Finding the biaxial strain in its plane that gives MoTeSe (single layer) a chosen minimum direct gap

Here we search for one setting. What biaxial strain in its plane brings the minimum direct gap of MoTeSe (single layer) to 1.18 eV? We accept any result within 0.02 eV. The runs use Quantum ESPRESSO 7.5 with PBEsol. Our choice is limited to 0, +1.2, +2.4 and +4.8 %. Any other setting is outside what we can compute.

The first run is at 0 %. It gives 1.41 eV. We started at the extreme setting. The value was too high. So we can only move in one direction, and +2.4 % comes next. It gives 1.18 eV. That meets the tolerance. No further runs are needed.